# Finding a crystal with a target c/a ratio among crystals of space group P6_3/mmc that contain oxygen

Among 9 crystals of space group P6_3/mmc that contain oxygen, which has a c/a ratio of 4.277, within 0.100? To find out, we calculated the c/a ratio of one candidate at a time with PBEsol in the unnamed plane-wave code.

Before the search, the mean atomic mass of each candidate was already available. It is listed below.

```
candidate  mean atomic mass (u)
MgO                       20.15
CuScO2                    35.12
NiAgO2                    49.64
CoAgO2                    49.70
CaO                       28.04
LuAlO3                    49.99
KCrO2                     30.77
LiNbO2                    32.96
Li2O2                     11.47
```

For crystals of space group P6_3/mmc that contain oxygen, earlier results indicate that the c/a ratio is mostly larger where the mean atomic mass is higher. The choice of candidates follows this trend. We started with CuScO2, which gives 3.523. This is below the target, so we turned to NiAgO2, whose mean atomic mass of 49.64 u is higher. Its result is 4.195. This crystal therefore meets the requirement, and no further candidates need to be calculated.